At which pressure does the volume per atom of Nb3Sn (Cu3Au type) come to 18.412 Å³, within 0.040 Å³? This is answered with PET-MAD-S 1.6 in UPET. Runs are available only at 0, 1.5, 3 and 6 GPa.

The search starts at 6 GPa. This gives 18.061 Å³.

The result so far is too low. Since pressure lowers the volume per atom, the next setting is 3 GPa. It gives 18.398 Å³.

This lies close enough to the target of 18.412 Å³. The search stops after two runs.